### Search over biaxial strain in the (110) plane for a target volume per atom of LuRu3C (Pm-3m)

Runs with r2SCAN in the unnamed code were carried out on LuRu3C (Pm-3m) to find the biaxial strain in the (110) plane that gives a volume per atom of 13.626 Å³, within 0.040 Å³. For this question, results can be obtained at -2.4, -1.2, 0, +1.2 and +2.4 % only.

A first run was made at 0 %, giving 13.844 Å³.

Because stretching a crystal usually gives it more volume, a value that is too high indicates on which side the next setting should lie. The run is therefore made with -1.2 %. It gives 13.630 Å³. This meets the target of 13.626 Å³: at -1.2 %, 13.630 Å³ was obtained, after two runs in all.